Here I look among 9 crystals that contain magnesium for one with an effective electron mass of 0.626 mₑ within 0.020 mₑ, calculating each candidate in turn with SCAN in VASP 6.6.1. All structures were first relaxed with r2SCAN, and I used them as they were.

The table below shows the minimum direct gap for every candidate, taken from earlier calculations.

| candidate | structure | minimum direct gap (eV) |
|---|---|---|
| MgZnHgTe3 | Imm2 | 0.84 |
| MgHfAl2O6 | R32 | 4.34 |
| MgSO4 | Cmcm | 6.64 |
| Mg3SeS2 | Cm | 3.66 |
| Mg5HgTe6 | Cm | 1.88 |
| LaMgAlO4 | Aem2 | 3.17 |
| MgZrAl2O6 | R32 | 4.36 |
| Mg4TeS3 | Pm | 2.67 |
| Mg5Te4S | I-4m2 | 2.73 |

Earlier results for crystals that contain magnesium show that those with a larger minimum direct gap mostly have a larger effective electron mass. I use this to choose the next candidate.

The first candidate is Mg5HgTe6. Its effective electron mass is 0.196 mₑ. To bring the value up I need a larger minimum direct gap, so I calculate MgZrAl2O6 (4.36 eV) and find 0.740 mₑ. Linear estimate: a minimum direct gap of about 3.84 eV. Among the remaining crystals Mg3SeS2 is closest, with 3.66 eV, and I find 0.259 mₑ. The straight line through the last two results crosses the target at a minimum direct gap of about 4.19 eV. I therefore calculate MgHfAl2O6 (4.34 eV), which gives 0.539 mₑ. I made four runs in total. Taken together with the guiding rule, they narrow the minimum direct gap of the wanted crystal to the range between 4.34 eV and 4.36 eV. Among the candidates still untried, none has a minimum direct gap there, so I end the search without a result. The closest value was 0.539 mₑ, for MgHfAl2O6.